## What thickness of a film with (010) faces gives CaAl2O4 (P2_1/m) the electron affinity we want?

The question here is which thickness of a film with (010) faces brings the electron affinity of CaAl2O4 (P2_1/m) to 1.452 eV, within 0.010 eV. We answer it with PBEsol calculations in VASP. Only 3.8, 5.7, 7.5 and 9.4 Å are available as settings for the runs.

The first run, at 3.8 Å, gives 1.665 eV.

The opening run sat at one end of the range of settings, and its value was too high. With only one direction left to explore, we move to 7.5 Å, which produces 1.450 eV.

That is within the tolerance, so the search ends here after two runs.